The aim is to find the biaxial strain in the (11-20) plane at which the maximum zone-centre phonon frequency without LO shift of La2O3 (P-3m1) equals 452.1 cm⁻¹ to within 1.0 cm⁻¹. Calculations were performed with PBEsol in VASP 6.6.1. The computed settings are restricted to -4.5, -3, -1.5 and 0 %.

The initial calculation at 0 % yields 438.8 cm⁻¹.

An end setting was used first and its value is too low. Only one side is left to search, and -3 % comes next, with 451.9 cm⁻¹. With this result inside the tolerance, the search is complete. It required two runs.